Searching crystals that contain caesium for a wanted band gap

We look among 11 crystals that contain caesium for one with a band gap of 1.7 eV, within 0.2 eV. Each candidate is calculated separately with PBEsol in FLEUR MaX-R8.1. The structures used here were not relaxed with the same method: they had been relaxed with PBE beforehand. The following table gives the known mean atomic mass of each candidate.

```
candidate                   mean atomic mass (u)
CsSnPbI5 (Fmmm)                            136.7
CsKTeCl6 (F-43m)                            56.9
CsSnI3 (cubic perovskite)                  126.5
CsSnBr3 (cubic perovskite)                  98.3
CsGeI3 (cubic perovskite)                  117.2
CsPbI3 (cubic perovskite)                  144.2
CsNaCl2 (R-3m)                              56.7
CsPbF3 (cubic perovskite)                   79.4
CsRbMg2Cl6 (P-6m2)                          48.0
Cs2LiYCl6 (Fm-3m)                           57.4
CsPbBr3 (cubic perovskite)                 116.0
```

Among crystals that contain caesium, a higher mean atomic mass has so far mostly gone with a smaller band gap. This guides the choice of the next candidate.

Starting with CsPbI3, we find a band gap of 1.4 eV. With the value too low, the next choice is CsSnPbI5, which has a lower mean atomic mass of 136.7 u and gives 1.7 eV. So this is the crystal we were looking for.